Finding the biaxial strain in the (111) plane that gives RbF (rock salt) the wanted volume per atom

At which biaxial strain in the (111) plane does the volume per atom of RbF (rock salt) reach 23.59 Å³, within 0.03 Å³? We answer this with calculations using MACE-MPA-0 in MACE. Only the settings 0, +0.8, +1.6 and +2.4 % can be used for the runs, so we have to pick from this list.

Our first run is at 0 %. It gives 23.39 Å³. The current result is too low. We can use what we know, namely that stretching a crystal usually gives it more volume, to pick +1.6 % as the next setting. It gives 23.78 Å³.

The linear estimate from the last two runs is about +0.82 %. The closest setting we can use is +0.8 %, which gives 23.59 Å³. We have hit the target of 23.59 Å³ closely enough, so no more runs are needed. In total the search took three runs.